# A target quasiparticle mass enhancement among crystals that contain platinum

Using w2dynamics with PBEsol+DMFT, the workflow calculates the quasiparticle mass enhancement of 10 crystals that contain platinum one by one until it finds a value of 1.229, within 0.060. The structures used here were relaxed beforehand with PBEsol, a separate method from the one used for the properties. DMFT describes the paramagnet at 600 K.

Each candidate's maximum lasting d-shell moment has been calculated before, and the table below summarizes these results.

```
candidate	structure	max. lasting moment of a d shell (μB)
TiPt	P2_1/m	0.18
Co4Pt5	I4/mmm	1.22
Co3Ni2Pt	I4_1/amd	1.13
NiPt2Sn	P4/mmm	0.15
Co8Pt	I4/mmm	0.75
CoNi2Pt12	I4/m	1.55
Ba2NiPtSe6	P-3m1	0.12
PtRu	P4/mmm	0.23
VPt4	I4/m	0.34
PtIrMo6	Pm-3	0.12
```

Earlier results for crystals that contain platinum indicate that a larger maximum lasting d-shell moment mostly goes with a larger quasiparticle mass enhancement, and the workflow uses this to choose among the candidates.

The first calculation, for Co4Pt5, yields 2.482. Since the result lies above the target, a crystal with a smaller maximum lasting d-shell moment is taken next: Ba2NiPtSe6, at 0.12 μB, which gives 1.085. A linear estimate based on the last two results points to a maximum lasting d-shell moment of about 0.23 μB, so PtRu, whose maximum lasting d-shell moment of 0.23 μB is nearest among those left, is calculated next. It gives 1.190. The result matches the target of 1.229 within the tolerance, so the search stops with this crystal.